A wanted volume per atom and where to find it among crystals of the CsCl type

Using revPBE+D4 in VASP, we calculate the volume per atom of 11 crystals of the CsCl type one at a time until we find one that reaches 17.15 Å³ within 0.60 Å³. For each candidate the mean atomic mass is already known, as the following table shows.

| candidate | mean atomic mass (u) |
|---|---|
| NaCl | 29.22 |
| PbTe | 167.40 |
| InPd | 110.62 |
| AlRu | 64.03 |
| WS | 107.95 |
| SiO | 22.04 |
| PbSe | 143.09 |
| PbS | 119.63 |
| AlNi | 42.84 |
| SnTe | 123.16 |
| AlFe | 41.41 |

For crystals of the CsCl type, earlier results suggest that the mean atomic mass and the volume per atom tend to rise together: a higher mean atomic mass mostly comes with a larger volume per atom. This helps us choose among the candidates. The first candidate is AlNi, and the calculation gives a volume per atom of 11.59 Å³. As the last result is too low, we pick AlRu, whose mean atomic mass of 64.03 u is higher, and find 13.12 Å³. By a linear estimate from the last two results, the target should lie at a mean atomic mass of about 119.84 u. The candidate left that comes nearest is PbS, with 119.63 u, and its result is 23.39 Å³. As the last result is too high, we pick WS, whose mean atomic mass of 107.95 u is lower, and find 13.12 Å³. The straight line through the two most recent results reaches the target at a mean atomic mass of about 112.53 u. Choosing the nearest remaining crystal, InPd with 110.62 u, we find 17.45 Å³. The result lies close enough to the target of 17.15 Å³, and this crystal is therefore the one sought.